## Control of transverse strain in SiC (P6_3mc) by strain along [1-100] under uniaxial stress

We seek the strain along [1-100] under uniaxial stress for which the calculated transverse strain of SiC (P6_3mc) equals 0.125 % within 0.020 %. All runs use PBE in VASP 6.6.1. Only the settings -1.6, -0.8, +0.8 and +1.6 % can be computed.

Starting at +1.6 %, the calculation gives −0.218 %. The current value is too low, and a crystal that is stretched in one direction usually shrinks across it. Accordingly, −0.8 % is chosen next. It gives 0.117 %. The target is reached within the tolerance after two runs, and the search ends here.